The question addressed here is what pressure gives Li2P3 (C2/m) a lattice parameter b of 14.803 Å, to within 0.020 Å. Each step is a calculation with PBE+D3(BJ), carried out in VASP. The available settings are limited to 0, 1.5, 3, 4.5 and 6 GPa.

A first calculation at 0 GPa returns 15.159 Å. It is known that pressure usually shortens the lattice parameters. As the value at this point was too high, 3 GPa was chosen next and returned 14.970 Å. On a straight-line estimate the target falls at about 5.7 GPa, so the next run is at the nearest setting, 6 GPa. It gives 14.816 Å. This meets the target within the tolerance, and the search finished after three runs.